Finding the biaxial strain in the (001) plane that gives Co2Sn3 (P-4c2) a chosen strain normal to the plane

We want the biaxial strain in the (001) plane at which Co2Sn3 (P-4c2) has a strain normal to the plane of -1.20 %. A deviation of up to 0.20 % is acceptable. The calculations use PBEsol in VASP. Runs are available only at -2, -1, +1 and +2 %.

We begin at -1 %. The result is 0.95 %. So far the value is too high. We know that a crystal that is stretched in a plane usually gets thinner across it. The search therefore moves to +2 %. The result is -1.77 %. Fitting a straight line to the last two runs gives about +1.4 %. So the next run is at +1 %. It gives -0.88 %. No available setting meets the target of -1.20 %. The neighbours +1 % and +2 % bracket it. Both results miss by more than the tolerance. The nearer one is +1 %, at -0.88 %. Between the two, a straight line crosses the target near +1.4 %.